We seek the share of C replaced by B for which the density of states near the Fermi level of VWC2 (Pmm2) equals 0.788 states/eV per atom within 0.007 states/eV per atom. The calculations are done with PBE using GPAW 26.7.0. Runs were possible only at the settings 0, 6.25, 12.5 and 25 %.

A first calculation at 12.5 % returns 0.715 states/eV per atom.
This undershoots the target. To learn which way to move, we try 0 %. The result is 0.642 states/eV per atom.
Fitting a straight line to the last two runs points to about 25.0 %. We take 25 % as the nearest option. The result is 0.785 states/eV per atom.
The result is within the tolerance. No further runs are needed.